Selecting a crystal by minimum direct gap from a set of crystals of four elements

Which of 11 crystals of four elements has a minimum direct gap of 1.109 eV, to within 0.100 eV? We calculate the minimum direct gap for one candidate at a time, using LDA in SIESTA. The crystal structures used here had been relaxed beforehand with another method, HSE06. Before any calculation, the mean atomic mass of all candidates is known. It is listed below.

| candidate | mean atomic mass (u) |
|---|---|
| Cu2HgGeS4 (I-42m) | 66.07 |
| MgAlNO (Pmc2_1) | 20.32 |
| SrCu2SiS4 (I-42m) | 46.38 |
| K2Ge2Pb2O7 (P-3) | 57.68 |
| Li3AlGa2O6 (Cm) | 23.60 |
| Ca8Bi3SbO2 (Amm2) | 78.67 |
| ScHfTaO6 (P4_2nm) | 55.60 |
| GaCd2CuS4 (I-42m) | 60.79 |
| Ba2ZrSnO6 (P4/mmm) | 58.06 |
| Sr2HfTiO6 (I4/m) | 49.76 |
| Sc3Ga3WO12 (R3) | 37.89 |

For crystals of four elements, earlier results indicate that mean atomic mass and minimum direct gap mostly run against each other. A higher mean atomic mass tends to mean a smaller value of minimum direct gap, and we let this steer the search.

We start with K2Ge2Pb2O7, for which the calculation gives 3.237 eV. The value lies above the target, so the next candidate should have a higher mean atomic mass. We take Ca8Bi3SbO2, with 78.67 u, and obtain 1.165 eV. The result meets the condition, so this is the crystal sought, found after two runs.